# Identifying a crystal with the required lattice parameter a from among crystals of space group Fm-3m that contain chlorine

This memo sets out a search among 10 crystals of space group Fm-3m that contain chlorine for a lattice parameter a of 10.40 Å within 0.02 Å, calculating one candidate at a time with PET-MAD-S 1.6+D3(BJ) in UPET.

The candidates and their known mean atomic masses are listed below.

| candidate | mean atomic mass (u) |
|---|---|
| Cs2InAgCl6 | 70.1 |
| Rb2SnCl6 | 55.8 |
| Cs2PbCl6 | 76.2 |
| Cs2TeCl6 | 67.3 |
| Cs2SnCl6 | 66.4 |
| Cs2AgSbCl6 | 70.8 |
| K2NaAsCl6 | 38.9 |
| Cs2GeCl6 | 61.2 |
| Rb2InAgCl6 | 60.6 |
| K2AlAgCl6 | 42.6 |

The selection draws on earlier results for crystals of space group Fm-3m that contain chlorine, in which a higher mean atomic mass has mostly been accompanied by a larger lattice parameter a.

1. Cs2SnCl6 was calculated first and gives 10.32 Å.
2. Next comes Cs2AgSbCl6, chosen for its higher mean atomic mass of 70.8 u because the last result was too low, and it yields 10.64 Å.
3. From the last two results, a linear estimate puts the target at a mean atomic mass of roughly 67.5 u. Among those left, Cs2TeCl6 is nearest with 67.3 u. It yielded 10.41 Å.

This crystal meets the requirement, and no further candidates need checking.